## Screening crystals that contain yttrium for one particular elastic constant C44

Among 10 crystals that contain yttrium, we look for an elastic constant C44 of 48 GPa, within 1 GPa. Calculations with SevenNet-0 in SevenNet 0.13.0 handle one candidate at a time.

The following table shows the mean nearest-neighbour distance of each candidate. These values come from earlier calculations.

| candidate | structure | mean nearest-neighbour distance (Å) |
|---|---|---|
| Y2S3 | P-3m1 | 2.720 |
| YAs | rock salt | 2.922 |
| Y2CoSn8 | P4/mmm | 2.991 |
| Y3InP4 | Pm-3m | 2.838 |
| LaYSc2O6 | R3 | 2.159 |
| Y3AlO6 | R3 | 2.058 |
| YS | rock salt | 2.771 |
| YNbInC | P6_3mc | 2.493 |
| La5YO9 | R3 | 2.383 |
| YFeNi3Pt | P-6m2 | 2.541 |

Among crystals that contain yttrium, a larger mean nearest-neighbour distance usually goes with a lower elastic constant C44. The search uses this as a guide.

Starting with Y3InP4, we get 33 GPa. The result is too low. The next pick is YFeNi3Pt, with a smaller mean nearest-neighbour distance of 2.541 Å. It returns 47 GPa. That result is close enough to the target of 48 GPa. The search ends with this crystal.